## Among crystals that contain nitrogen, a crystal with the wanted effective hole mass

Goal: find, among 10 crystals that contain nitrogen, a crystal whose effective hole mass is 0.77 mₑ give or take 0.05 mₑ. Method: GLLB-SC, code: GPAW, one crystal per run. The atomic positions and cell shapes used here were obtained earlier with r2SCAN. For each candidate, the band gap is known from earlier calculations and is given in the following table.

```
candidate  structure  band gap (eV)
Hf3Si3N8        Imm2          3.174
SrGe6N8         Imm2          4.851
NaTaN2          R-3m          2.616
HfGe5N8         R-3m          1.996
AlN         wurtzite          6.542
Ta3N5           Imm2          2.694
BaGe6N8         Imm2          4.694
Al2GaN3         C222          5.133
Sc2GaN3       I4/mmm          1.940
AlBN2           P3m1          6.197
```

Among crystals that contain nitrogen, a larger band gap mostly goes with a larger effective hole mass, according to earlier results. This tells us where to look first.

We begin with SrGe6N8 and obtain 1.50 mₑ.

Too high. The next candidate is Ta3N5, with a smaller band gap of 2.694 eV, and it gives 0.75 mₑ.

The result lies within the tolerance, so this crystal is the one we wanted.